The question is which of 14 crystals that contain zirconium reaches a density of 5.388 g/cm³, give or take 0.200 g/cm³. Each candidate gets its own PBE calculation in VASP.

We start from the mean atomic mass of each candidate, which is already known:

| candidate | mean atomic mass (u) |
|---|---|
| ZrSi3GeSnN8 (Pm) | 34.2 |
| ZrHfTa2O8 (P-4m2) | 63.3 |
| NaScZr2O6 (I-42m) | 34.6 |
| ZrVC2 (P4/mmm) | 41.5 |
| ZrBe12 (I4/mmm) | 15.3 |
| ZrGeO4 (Cmmm) | 38.0 |
| ZrHfSiGeO8 (I-4m2) | 41.5 |
| Zr3TaN4 (R-3m) | 63.8 |
| ZrCdO3 (R3c) | 50.3 |
| ZrHf2MoSi8 (C222) | 64.1 |
| SrZrCu4Si4 (P4mm) | 54.5 |
| Zr4AlN3 (P6_3/mmc) | 54.2 |
| Zr2V2WMo (C2/m) | 94.0 |
| ZrAu4 (Pnma) | 175.8 |

For crystals that contain zirconium, a higher mean atomic mass has mostly gone with a higher density in earlier results, so that's a useful guide here.

We start with ZrHf2MoSi8, and its density comes out at 6.829 g/cm³. The value being too high, the search turns to ZrCdO3, which has a lower mean atomic mass (50.3 u). Its calculated value is 6.262 g/cm³. From a straight line through the last two results, the target sits at about 29.0 u in mean atomic mass. Nearest of the remaining candidates is ZrSi3GeSnN8 (34.2 u), which gives 4.448 g/cm³. This is too low. A crystal with a higher mean atomic mass is next. This is ZrVC2, with a mean atomic mass of 41.5 u. It gives 6.193 g/cm³. Too high. Next is NaScZr2O6, whose mean atomic mass is lower at 34.6 u, and it gives 4.481 g/cm³. Too low. Next is ZrGeO4, whose mean atomic mass is higher at 38.0 u, and it gives 5.497 g/cm³. This one meets the target of 5.388 g/cm³ within the tolerance, which makes it the crystal we were after.